## Screening crystals that contain cadmium by minimum direct gap

Among 16 crystals that contain cadmium, we look for one with a minimum direct gap of 3.57 eV, to within 0.10 eV. Each candidate is calculated in turn, with PBE in VASP. Here is the mean nearest-neighbour distance for each candidate, taken from earlier calculations.

| candidate | structure | mean nearest-neighbour distance (Å) |
|---|---|---|
| CdP2 | P2_1/c | 2.3255 |
| LaYCdO4 | I4mm | 2.1297 |
| Cd5Te4S | R3m | 2.7733 |
| Cd2P2O7 | C2/m | 1.6754 |
| In2Cd3SiO8 | Cm | 2.0186 |
| Zn7CdTe8 | R3m | 2.6840 |
| CdHgS2 | P-4m2 | 2.5773 |
| ZnGa4CdO8 | F-43m | 2.0320 |
| CaCdSn2O6 | R3 | 2.1234 |
| Mg2Cd3S5 | R3m | 2.5043 |
| GaInCd2O5 | P6_3/mmc | 2.1065 |
| Cs2CdFeSi6N6 | Fm-3m | 2.0107 |
| ZnCdSe2 | P6_3mc | 2.5362 |
| Zn5Cd2Te6S | R3m | 2.6456 |
| Li6CdO4 | P4_2/nmc | 1.9628 |
| MgAl4CdO8 | F-43m | 1.9598 |

Earlier results give a guide for crystals that contain cadmium: when the mean nearest-neighbour distance is larger, the minimum direct gap is mostly smaller.

The first candidate is ZnCdSe2, and its minimum direct gap comes out as 0.61 eV. The value is too low. Going to a smaller mean nearest-neighbour distance, the next candidate is MgAl4CdO8 at 1.9598 Å, giving 3.50 eV. That is within the tolerance, so the search is over.